Using PET-OMat-S+D3(BJ) in UPET, we look through 14 crystals that contain manganese one by one for a Debye temperature of 203.8 K, within 20.0 K.

Earlier calculations provide the mean nearest-neighbour distance for every candidate, shown here.

| candidate | structure | mean nearest-neighbour distance (Å) |
|---|---|---|
| Li2MnF6 | P4_2/mnm | 1.878 |
| RbMnF3 | cubic perovskite | 2.319 |
| KMnF3 | cubic perovskite | 2.293 |
| Ca2TiMn2O8 | C2/m | 1.973 |
| RbKMn2F6 | Fm-3m | 2.306 |
| Cs2MnH3F3 | Fmm2 | 2.048 |
| MgMnSe2 | Cm | 2.523 |
| MnHgTe2 | Cm | 2.720 |
| MnZnTe2 | Cm | 2.655 |
| Ca2Ti2MnO8 | C2/m | 1.974 |
| MnCdTe2 | Cm | 2.727 |
| Mn3HgSeS3 | Pm | 2.439 |
| MgMnTe2 | Pmn2_1 | 2.718 |
| K2MgMnF6 | C2/m | 2.190 |

The choice is guided by earlier results for crystals that contain manganese, in which candidates with a larger mean nearest-neighbour distance mostly have a lower Debye temperature.

A first calculation, for K2MgMnF6, yields a Debye temperature of 402.8 K.

The result is too high. Choosing a larger mean nearest-neighbour distance, we take MgMnSe2, whose mean nearest-neighbour distance is 2.523 Å, and get 211.7 K.

That makes this the crystal we were after, and the search is complete.